This experiment searches 11 crystals of space group Cmmm that contain oxygen for a maximum zone-centre phonon frequency without LO shift of 743.77 cm⁻¹, allowing 7.00 cm⁻¹ either way. Each candidate is calculated separately with PBE, using VASP 6.6.1.

Before the search starts, the mean nearest-neighbour distance of the candidates is already available from earlier calculations. The values are collected here.

| candidate | mean nearest-neighbour distance (Å) |
|---|---|
| MnGeO4 | 1.892 |
| VWO4 | 1.966 |
| TaInO4 | 2.023 |
| Ge3SnO8 | 1.928 |
| Ba2Cl2O | 2.880 |
| SiTeO4 | 1.881 |
| Si3CO8 | 1.689 |
| WMoO4 | 1.982 |
| SnSiO4 | 1.854 |
| LiGaO2 | 1.895 |
| HfPbO4 | 2.113 |

The choice of candidates is guided by a trend seen in earlier results for crystals of space group Cmmm that contain oxygen: where the mean nearest-neighbour distance is larger, the maximum zone-centre phonon frequency without LO shift is mostly lower.

1. Starting with WMoO4, the calculated maximum zone-centre phonon frequency without LO shift is 699.44 cm⁻¹.
2. Because the last result falls short of the target, SiTeO4 is taken next for its smaller mean nearest-neighbour distance of 1.881 Å. Its result is 729.58 cm⁻¹.
3. A straight line through the last two results puts the target at a mean nearest-neighbour distance of about 1.833 Å. Of the remaining candidates, SnSiO4 comes nearest (1.854 Å), and it gives 807.23 cm⁻¹.

The search ends here without a match. From the results so far and the rule that guided the search, the wanted crystal should have a mean nearest-neighbour distance between 1.854 Å and 1.881 Å, but none of the untried candidates falls in that range. The closest result was that of SiTeO4, with 729.58 cm⁻¹.